# The change in volume per atom of Li3Ag2F5 (I4/mmm) as a function of pressure

Using LDA in SIESTA 5.4.2, we search for the pressure that gives Li3Ag2F5 (I4/mmm) a change in volume per atom of -3.398 %, within 0.200 %. The settings available for the runs were 1.5, 3, 4.5 and 6 GPa, and no others.

The first run, at 4.5 GPa, gives -4.830 %.

This is too low, but a single point does not show the direction, so we make a second run at 3 GPa. The result is -3.362 %.

Since the result now agrees with the target within the tolerance, no further runs are needed.

Interpolation between the runs puts the point of exactly -3.398 % at about 3.04 GPa.